# Finding the share of Si replaced by Ge at which W2MoSi6 (Immm) reaches a target lattice parameter b

Using VASP with PBE, we search for the share of Si replaced by Ge that gives W2MoSi6 (Immm) a lattice parameter b of 7.9374 Å, accepting any result within 0.0030 Å of this value. Runs are available at 0, 5.56, 8.33 and 16.67 % and at no other setting.

The search opens with a run at 0 %, which gives 7.8691 Å.

The extreme setting used in the first run produced a value that was too low, which leaves only one side of the range open. The run with 5.56 % follows and gives 7.8904 Å.

A straight line through the last two runs reaches the target at about 17.8 %. The nearest available setting is 16.67 %, and there the calculation gives 7.9358 Å.

This lies within the tolerance around the target of 7.9374 Å, so the search ends here after three runs.